Among 14 yttrium vacancies, one with a defect formation energy of 8.897 eV is sought, within 0.400 eV. The candidates are calculated one by one with r2SCAN in the unnamed plane-wave code. Earlier calculations give the outward shift of the neighbours for every candidate. They are listed here.

```
candidate  crystal structure                                              defect  mean outward shift of neighbours (Å)
Y3Sc4N7                 C2/m           Y vacancy (site 1 of 2), cell of 41 atoms                                 0.159
YIr2Si2               I4/mmm                         Y vacancy, cell of 24 atoms                                -0.002
Y2Sc3N5                 R-3m                         Y vacancy, cell of 39 atoms                                 0.143
LaYAl2O6                 R32                         Y vacancy, cell of 39 atoms                                 0.214
Y2CS                    R-3m                         Y vacancy, cell of 27 atoms                                 0.141
LaYNi2C4                Pmm2                         Y vacancy, cell of 31 atoms                                 0.146
Y2BiO2                I4/mmm                         Y vacancy, cell of 24 atoms                                 0.113
Y3ScCu4                Im-3m                         Y vacancy, cell of 31 atoms                                 0.144
LaY3O6                  P3m1           Y vacancy (site 2 of 3), cell of 29 atoms                                 0.195
YNbBe2Si2              P-3m1                         Y vacancy, cell of 23 atoms                                 0.006
YRh3C                  Pm-3m                         Y vacancy, cell of 39 atoms                                -0.010
Y3Au4                    R-3                         Y vacancy, cell of 27 atoms                                -0.128
Y2ScAlO6                  R3           Y vacancy (site 2 of 2), cell of 39 atoms                                 0.247
Y4Te4SeS                Imm2  Y vacancy (next to 1 S and 2 Se), cell of 29 atoms                                 0.208
```

Among yttrium vacancies, a larger outward shift of the neighbours usually goes with a higher defect formation energy. The search uses this to pick the next candidate.

The first crystal tried is the Y vacancy in Y2CS, with a defect formation energy of 7.513 eV. This lies below the target. Next is the Y vacancy in Y3Sc4N7, whose outward shift of the neighbours is larger, at 0.159 Å. Its result is 9.004 eV. This crystal meets the target. No further candidates were checked.